Goal: pick, from 13 crystals of space group Cc, a crystal with a minimum optical phonon frequency of 26.9 cm⁻¹ within 4.0 cm⁻¹. The minimum optical phonon frequency comes from PET-OMat-S runs in UPET 0.3.1, one candidate at a time.

Earlier calculations supply the bulk modulus for every candidate. The table collects these values.

```
candidate,bulk modulus (GPa)
ZnSiAsP,75.6
Hf3TiN2,187.3
NbSnBi,91.0
NbInBi,76.2
Au2SiS3,15.8
Ge2SnN4,145.7
InAuSn3,49.6
Si3GeC2,145.8
AlAgTeSe,46.2
BaPI,26.0
Ni3IrSi4,176.1
NbVO5,99.8
Hf3MoN2,202.3
```

For crystals of space group Cc, earlier results link a higher bulk modulus to a higher minimum optical phonon frequency in most cases, and the search follows this trend.

1. We start with Ni3IrSi4, which gives 78.1 cm⁻¹.
2. To bring the value down, we pick a crystal with a lower bulk modulus, NbSnBi at 91.0 GPa. It gives 51.4 cm⁻¹.
3. Too high. The next choice is InAuSn3, with a lower bulk modulus of 49.6 GPa, and it returns 29.8 cm⁻¹.

This crystal satisfies the target of 26.9 cm⁻¹ within the tolerance, and the search closes after three runs.